Using UPET with PET-OMat-S, we calculate the maximum zone-centre phonon frequency without LO shift of 11 crystals of four elements one at a time, until one reaches 371.9 cm⁻¹ within 20.0 cm⁻¹. From earlier calculations, the volume per atom of every candidate is already known:

| candidate | structure | volume per atom (Å³) |
|---|---|---|
| Al2FeBi3O9 | P4/mmm | 11.01 |
| Hg6Te2SeS3 | P3m1 | 30.87 |
| LaAlFe2O6 | R3 | 11.45 |
| YSc6GaN8 | C2/m | 11.79 |
| YSc2AlN4 | Cm | 11.74 |
| ZrTiMoC | P-6m2 | 15.01 |
| MnAlSbS | R3m | 25.85 |
| Mg2Zn2TeSe3 | R3m | 26.93 |
| ZnAlAsS | R3m | 21.95 |
| SiSnPbC | Pmm2 | 24.82 |
| ZrTa2W2C5 | Imm2 | 11.21 |

The choice is guided by earlier results for crystals of four elements: where the volume per atom is larger, the maximum zone-centre phonon frequency without LO shift is mostly lower.

First up is Hg6Te2SeS3: 249.6 cm⁻¹. Since the result falls short, the next pick has a smaller volume per atom: Mg2Zn2TeSe3 at 26.93 Å³, yielding 322.3 cm⁻¹. The linear estimate from the last two results is a volume per atom of about 24.24 Å³. SiSnPbC, with 24.82 Å³, is nearest among those left and gives 847.0 cm⁻¹. A straight line through the last two results puts the target at a volume per atom of about 26.73 Å³. Of the candidates left, MnAlSbS comes nearest with 25.85 Å³, and it gives 373.8 cm⁻¹. That matches the target of 371.9 cm⁻¹, and the search among crystals stops here.